For WO3 (ReO3 type), the pressure was sought at which the lattice parameter a equalled 3.71 Å to within 0.01 Å. The runs used LDA in Quantum ESPRESSO. Calculations could be carried out only at 0, 5, 10 and 20 GPa.

Starting at 10 GPa, the calculated value was 3.74 Å. The current value was too high, and pressure usually shortens the lattice parameters. Accordingly, 20 GPa was chosen as the next setting. Its run gave 3.71 Å. This value was accepted as within the tolerance, which ended the search.